In this exercise I search 11 crystals that contain tin for an effective hole mass of 0.77 mₑ, within 0.03 mₑ, calculating one candidate at a time with GLLB-SC in GPAW 26.7.0. I took crystal structures that had already been relaxed with rVV10. For each candidate, the band gap is known from earlier work, and I collect the values in the following table.

| candidate | band gap (eV) |
|---|---|
| SnPb3TeSe3 (Pm) | 0.6 |
| Ge2SnPbSe3S (Cm) | 1.5 |
| Ge2Sn2TeS5 (P2_1) | 1.9 |
| Ge4Sn2Pb2SeS7 (Cm) | 1.8 |
| Ge4Sn4Te9S3 (P1) | 0.7 |
| Ge3SnTeSe3 (Pm) | 0.8 |
| GeSnBi4Se8 (C2/m) | 0.8 |
| GeSn3I8 (R-3m) | 2.7 |
| Ge2Sn2Te3S3 (P2_1) | 0.6 |
| CdSnO2 (P4/nmm) | 1.8 |
| Sn3Pb3Te3SeS2 (Cm) | 0.7 |

In earlier results for crystals that contain tin, the band gap and the effective hole mass mostly rise together: a larger band gap usually means a larger effective hole mass. I let this guide the search.

For Ge2Sn2TeS5, the first candidate, I get an effective hole mass of 1.27 mₑ.

The result is above the target. I therefore choose Ge3SnTeSe3, with a smaller band gap of 0.8 eV, and get 0.41 mₑ.

The last two results, joined by a straight line, point to a band gap of about 1.3 eV. I pick Ge2SnPbSe3S, the nearest remaining candidate with 1.5 eV, which gives 0.79 mₑ.

That fits 0.77 mₑ within the tolerance, and the search ends after three runs.